# Searching crystals of three elements for a chosen volume per atom

The search covers 9 crystals of three elements, looking for one with a volume per atom of 13.3 Å³, within 0.5 Å³. Each candidate is calculated separately with PBEsol+U in the unnamed code. For each candidate, the table below gives its mean atomic mass, which is known beforehand.

| candidate | mean atomic mass (u) |
|---|---|
| CoPdO2 (R-3m) | 49 |
| V2NO (P4/mmm) | 33 |
| CdZnS2 (R3m) | 60 |
| CuScO2 (P6_3/mmc) | 35 |
| CaCrO4 (I4_1/amd) | 26 |
| ZnCdTe2 (R3m) | 108 |
| RbScO2 (P6_3/mmc) | 41 |
| TiSiO4 (Cmmm) | 23 |
| ZrSiO4 (Cmmm) | 31 |

Among crystals of three elements, a higher mean atomic mass has mostly gone with a larger volume per atom in earlier results, and the search uses this to pick candidates.

We begin with ZnCdTe2. Its volume per atom comes out as 31.0 Å³.

The value is above the target, so the next choice is RbScO2, with a lower mean atomic mass of 41 u, and it gives 16.2 Å³.

A linear estimate from the last two results points to a mean atomic mass near 28 u. The closest remaining candidate is CaCrO4, with 26 u, and its result is 13.5 Å³.

That is close enough to the target to end the search, after three runs, with this crystal.